We seek the biaxial strain in the (001) plane at which KPH2SO3 (Cm) has a minimum direct gap of 4.44 eV. A deviation of 0.01 eV is accepted. The minimum direct gap is calculated with vdW-DF, using SIESTA. The choice of setting is limited. A run can be made at 0, +1, +2 and +3 % only.

The first run, at 0 %, gives 4.54 eV. The value from the first run is too high. That run used the outermost setting, so nothing lies further in that direction. We therefore turn to +1 %, and obtain 4.49 eV. On a linear estimate, the target lies at about +2.0 %. The nearest setting we can use is +2 %. There the value is 4.44 eV. This lies within the tolerance of the target, so the search ends.